### Choosing the biaxial strain in the (10-10) plane for WB2 (P6_3/mmc) to reach a set strain normal to the plane

The target is a strain normal to the plane of -0.3 % for WB2 (P6_3/mmc), to within 0.1 %. Runs with PET-MAD-S 1.6 in UPET 0.3.1 at different values of the biaxial strain in the (10-10) plane are used to locate it. Only the settings -1, -0.5, +0.5 and +1 % were available for the runs.

A first calculation at -0.5 % gives a value of 0.3 %. Because a crystal that is stretched in a plane usually gets thinner across it, a result that is too high tells us which side of the range to try next. We therefore choose +0.5 % and obtain -0.3 %. This is within the tolerance, and the search ends with two runs in total.